### Crystals that contain oxygen: screening by volume per atom

The volume per atom of 16 crystals that contain oxygen is calculated one candidate at a time, with PBE+U in VASP, until one comes within 0.10 Å³ of 11.21 Å³.

Known values of the mean atomic mass for all candidates are given in the table.

```
candidate   structure  mean atomic mass (u)
SrNdNiO4         Cmcm                 50.65
HfNb2FeO8          P2                 45.68
Ca2MnOsO6        I4/m                 42.13
Zn8CoNiO10         Cm                 40.03
NiAg2GeO4          Pc                 51.38
SrLa2MnO5      I4/mcm                 55.60
Zn3InFeO6          Cm                 42.07
Fe6HgO8         Fm-3m                 44.24
Na2CrO2F        P-3m1                 24.83
Gd6WO12           R-3                 69.44
Sr2PrCr3O8     P4/mmm                 42.87
Ba2CrGaO5        Imma                 52.93
SrNiGe2O6        C2/c                 38.76
Ta2V2Ni2O9      P-3c1                 48.34
Li2Ti3VO8      P6_3mc                 24.03
K3Cr2Co2O8       Pmmn                 31.14
```

Previous results for crystals that contain oxygen show mean atomic mass and volume per atom rising together in most cases, those with a higher mean atomic mass having a larger volume per atom. This was used to direct the search.

The first calculation, for Ca2MnOsO6, yields a volume per atom of 12.25 Å³. To lower the result, a candidate with a lower mean atomic mass is selected: SrNiGe2O6 (38.76 u), giving 12.87 Å³. SrNiGe2O6 does not follow the rule of thumb, as its result lies further from the target. Factors other than the mean atomic mass thus contribute. The search proceeds. To lower the result, a candidate with a lower mean atomic mass is selected: Li2Ti3VO8 (24.03 u), giving 10.70 Å³. The straight line through the two latest results indicates a mean atomic mass of about 27.49 u. Among those left, Na2CrO2F, at 24.83 u, is nearest. It yields 11.24 Å³. As the result lies within the tolerance, the search ended with this crystal.